### Screening crystals of three elements for a given maximum zone-centre phonon frequency without LO shift

The question is which of 14 crystals of three elements has a maximum zone-centre phonon frequency without LO shift of 294.69 cm⁻¹, within 40.00 cm⁻¹. The maximum zone-centre phonon frequency without LO shift was calculated for one candidate at a time, with MACE-MPA-0 in MACE.

The mean nearest-neighbour distance of each candidate is known from earlier calculations and is listed below.

```
candidate,structure,mean nearest-neighbour distance (Å)
MoSiC2,P-4m2,1.92
Li2SnO3,Cmc2_1,1.96
TiSiO4,Pmc2_1,1.69
VCrAs2,P-3m1,2.51
TaNiSi,half-Heusler,2.44
BiPO5,Cc,1.61
Ba2NdIn,Heusler,3.73
NaYBi,I4/mmm,3.11
NiCuRu,Imm2,2.58
Fe3CoB2,Fmm2,2.14
MgZr4O8,R-3m,2.16
CoCu2Pt,P2/m,2.61
MnCr2B2,P4/mbm,2.04
MnCrSe2,Imm2,2.67
```

For crystals of three elements, previous results indicate that the mean nearest-neighbour distance and the maximum zone-centre phonon frequency without LO shift tend to move in opposite directions: where the mean nearest-neighbour distance is larger, the maximum zone-centre phonon frequency without LO shift is mostly lower. This informs the order of candidates. The first candidate is MgZr4O8, with a calculated maximum zone-centre phonon frequency without LO shift of 522.90 cm⁻¹. Since the result is above the target, I chose a crystal with a larger mean nearest-neighbour distance, namely VCrAs2 (2.51 Å), which gave 237.35 cm⁻¹. A linear estimate from the last two points places the target near a mean nearest-neighbour distance of 2.44 Å. The closest remaining candidate is TaNiSi, at 2.44 Å, which yielded 307.80 cm⁻¹. With this result, the crystal sought has been found, after three runs.